# Which of the crystals with the zinc-blende structure has the wanted band gap?

I have 12 crystals with the zinc-blende structure to choose from and want one with a band gap of 1.65 eV, within 0.10 eV. The band gap is calculated with HSE06@PBE in GPAW, candidate by candidate. All structures come from an earlier relaxation with LDA. The table below gives the mean atomic mass of each candidate, which is known in advance.

```json
[
  {"candidate": "CdS", "mean atomic mass (u)": 72},
  {"candidate": "AlSb", "mean atomic mass (u)": 74},
  {"candidate": "BN", "mean atomic mass (u)": 12},
  {"candidate": "ZnSe", "mean atomic mass (u)": 72},
  {"candidate": "SrO", "mean atomic mass (u)": 52},
  {"candidate": "SnC", "mean atomic mass (u)": 65},
  {"candidate": "AlN", "mean atomic mass (u)": 20},
  {"candidate": "SiGe", "mean atomic mass (u)": 50},
  {"candidate": "CdSe", "mean atomic mass (u)": 96},
  {"candidate": "AlAs", "mean atomic mass (u)": 51},
  {"candidate": "AlP", "mean atomic mass (u)": 29},
  {"candidate": "BeSe", "mean atomic mass (u)": 44}
]
```

Earlier results for crystals with the zinc-blende structure show that those with a higher mean atomic mass mostly have a smaller band gap. I use this to guide my choice.

I start with CdS, whose band gap comes out as 2.10 eV. Too high, so the next candidate should have a higher mean atomic mass. I pick AlSb, with 74 u, which gives 1.71 eV. This is the crystal I was looking for, so the search ends here.